Using the unnamed code and PBEsol, we look for the uniaxial strain along x at which the calculated volume per atom of Zr (hcp) equals 22.94 Å³, allowing a deviation of 0.04 Å³. Keep in mind that runs are available only at -3, -2, -1.5, -1, -0.5, 0, +0.5, +1, +1.5, +2 and +3 %, so the answer has to be one of these values.

A first run at 0 % gives a value of 22.47 Å³. Since the value is too low and stretching a crystal usually gives it more volume, there is no need to test settings on the other side. The next run, at +2 %, produces 22.92 Å³. That is close enough to the target of 22.94 Å³, and the search stops after two runs.